Which of 14 crystals that contain sulfur has a maximum zone-centre phonon frequency without LO shift of 526 cm⁻¹, within 10 cm⁻¹? The maximum zone-centre phonon frequency without LO shift is calculated with PBEsol in the unnamed code, one candidate at a time.

Earlier calculations provide the volume per atom of each candidate, as listed below.

| candidate | structure | volume per atom (Å³) |
|---|---|---|
| Na2SO4 | Fddd | 12.681 |
| MgCd2SeS2 | Imm2 | 25.066 |
| Hg6SeS5 | P3m1 | 25.937 |
| KAuS | Cmcm | 26.897 |
| Zn2Hg2SeS3 | P3m1 | 22.979 |
| ZnBeS2 | R3m | 16.662 |
| CuInS2 | P-4m2 | 20.764 |
| LiCuS | P4_2/mmc | 13.901 |
| VS | NiAs type | 12.765 |
| SiS2 | C222_1 | 23.488 |
| Sn6Te2Se3S | P3m1 | 27.311 |
| Be4HgSe4S | Imm2 | 18.298 |
| AlWS4 | Cmmm | 18.583 |
| Li2BeSnS4 | I-4 | 19.357 |

Earlier results for crystals that contain sulfur show that those with a larger volume per atom mostly have a lower maximum zone-centre phonon frequency without LO shift, and this guides the choice among the candidates. For ZnBeS2, the first crystal examined, the result is 574 cm⁻¹. Too high, then. Moving to a larger volume per atom leads to Be4HgSe4S (18.298 Å³), for which the calculation returns 588 cm⁻¹. Here the rule of thumb fails: Be4HgSe4S moves the result away from the target, showing that the volume per atom does not tell the whole story. The search carries on. With the value above the target, Li2BeSnS4 is chosen for its larger volume per atom of 19.357 Å³. Its result is 530 cm⁻¹. This crystal is therefore the one sought, and the search ends here.